### Search over strain along [0001] under uniaxial stress for a target density of states near the Fermi level of ZrHfGeN (R3m)

For ZrHfGeN (R3m), the strain along [0001] under uniaxial stress is sought at which the density of states near the Fermi level equals 0.387 states/eV per atom to within 0.004 states/eV per atom. The runs were made in VASP with PBEsol. Runs are possible at -3, -1.5, 0, +1.5 and +3 % and at no other settings.

A first run was made at 0 %, giving 0.413 states/eV per atom.
A second run at -1.5 % was needed, because the value was too high and one run alone gives no direction. It yielded 0.434 states/eV per atom.
Drawing a straight line through the last two results gives about +1.9 % for the target. At +1.5 %, the nearest setting available, 0.398 states/eV per atom was found.
The linear estimate based on the last two runs is about +2.4 %. Since +3 % is the nearest available setting, it was chosen, giving 0.386 states/eV per atom.
The result lies within the tolerance of the target, and no further runs are made. In total, four runs were required.

All completed runs are given in the following table, listed in the order in which they were made.

<table>
<tr><th>strain (%)</th><th>DOS within 0.2 eV of the Fermi level (states/eV per atom)</th></tr>
<tr><td>0</td><td>0.413</td></tr>
<tr><td>-1.5</td><td>0.434</td></tr>
<tr><td>1.5</td><td>0.398</td></tr>
<tr><td>3</td><td>0.386</td></tr>
</table>